At which biaxial strain in the (0001) plane does the effective hole mass of CaCO3 (R-3c) come to 2.719 mₑ, within 0.007 mₑ? This is determined with r2SCAN in VASP. Runs exist for -0.8, 0, +0.8 and +1.6 % and for no other setting.

The first run, at 0 %, gives 2.666 mₑ. The result is below the target. To find the direction, a second run is made at +0.8 %, which gives 2.716 mₑ. This is within tolerance of the target, and the search ends.